## Tin-doped crystals: selecting by maximum gap near the Fermi level

Which of these 14 tin-doped crystals has a maximum gap near the Fermi level of 4.057 eV, within 0.100 eV? Each candidate is calculated in turn, with PBEsol in the unnamed code.

We start from known values. Earlier calculations give the following distance to the site's neighbours for the candidates:

\begin{tabular}{lrrr}
\hline
candidate & crystal structure & defect & mean distance to neighbours (Å) \\
\hline
AlSb & zinc blende & Sn-doped, cell of 32 atoms & 2.64 \\
MgPb5Se4S2 & C2/m & Sn-doped, cell of 48 atoms & 3.02 \\
ZrO2 & Pca2\_1 & Sn-doped, cell of 24 atoms & 2.15 \\
GeSb2Te4 & – & Sn-doped, sheet, cell of 28 atoms & 3.08 \\
YAlGaInO6 & R3 & Sn-doped, cell of 40 atoms & 2.24 \\
Al3Ga2InAs3P3 & Cm & Sn-doped, cell of 36 atoms & 2.61 \\
MgTe & wurtzite & Sn-doped, cell of 48 atoms & 3.05 \\
ZnSiN2 & Pna2\_1 & Sn-doped, cell of 32 atoms & 2.02 \\
Y2O3 & C2/m & Sn-doped, cell of 30 atoms & 2.44 \\
LiSiBO4 & I-4 & Sn-doped, cell of 35 atoms & 2.06 \\
SiO2 & P3\_221 & Sn-doped, cell of 27 atoms & 1.93 \\
Pb3O4 & Pbam & Sn-doped, cell of 28 atoms & 2.12 \\
TiZnO3 & R-3 & Sn-doped, cell of 40 atoms & 2.07 \\
In2O3 & Ia-3 & Sn-doped, cell of 40 atoms & 2.10 \\
\hline
\end{tabular}

For tin-doped crystals, a larger distance to the site's neighbours mostly goes with a smaller maximum gap near the Fermi level. We use this to pick the next candidate.

First candidate: Sn-doped ZrO2, giving 3.602 eV. The value falls short. The choice moves to a smaller distance to the site's neighbours: Sn-doped ZnSiN2, at 2.02 Å. It gives 2.829 eV. Sn-doped ZnSiN2 breaks the rule of thumb. Its result lies further from the target. Other factors besides the distance to the site's neighbours matter. The search continues. Since the result is too low, the next candidate has a smaller distance to the site's neighbours. This is Sn-doped SiO2, with 1.93 Å. Its result: 4.093 eV. This crystal matches the target 4.057 eV. The search stops after three runs.